This search uses PBEsol in Quantum ESPRESSO to find out at which thickness of a film with (100) faces the surface energy of AlBN2 (Pmn2_1) comes to 1.087 J/m², within 0.030 J/m². Runs can be done only at 4.2, 7.1, 9.9 and 12.7 Å, and at no other settings.

The search opens with a run at 12.7 Å. The result is 0.889 J/m².

Run one used an extreme setting, and its value was too low. That leaves settings on one side only, and 9.9 Å comes next, giving 0.936 J/m².

Since the last step helped but fell short, we continue to 4.2 Å. The result is 1.564 J/m².

The target lies between the results at 4.2 Å and 9.9 Å, so the next run is at 7.1 Å, between the two. It gives 1.086 J/m².

This result is within tolerance, and the search is done.